# Finding a target elastic constant C13 among crystals that contain chromium

Which of 10 crystals that contain chromium has an elastic constant C13 of 97.5 GPa, within 4.0 GPa? We calculate the elastic constant C13 for one candidate at a time with PET-OMat-S in UPET.

Earlier calculations give the formation energy of each candidate, as listed below.

```
candidate           formation energy (eV/atom)
Cr3W2N5 (P-6m2)                          -0.43
HfTaCrN3 (P3m1)                          -1.07
Cr4N3 (I4/mmm)                           -0.41
TaCrN2 (P4/mmm)                          -0.74
CrFeSb2 (P-3m1)                           0.06
CrCuAsI (R3m)                             0.09
Ti4CrN3 (P6_3/mmc)                       -1.29
Ti3Cr2MoN6 (P-6)                         -0.87
CrAgSe2 (R-3m)                           -0.30
Cr5W2N7 (P-6m2)                          -0.46
```

Among crystals that contain chromium, a higher formation energy mostly goes with a lower elastic constant C13, according to earlier results. The search uses this to choose among the candidates.

First, we calculate TaCrN2 and obtain 129.7 GPa. To bring the result down toward the target, we choose a higher formation energy: Cr3W2N5 with -0.43 eV/atom, giving 38.1 GPa. Since the value is too low, the next choice is Cr5W2N7, with a lower formation energy of -0.46 eV/atom. The calculation returns 108.2 GPa. The search ends here without a match. The results so far and the search rule place the wanted crystal at formation energy between -0.46 eV/atom and -0.43 eV/atom, but none of the untried candidates falls in that range. The closest result is that of Cr5W2N7, at 108.2 GPa.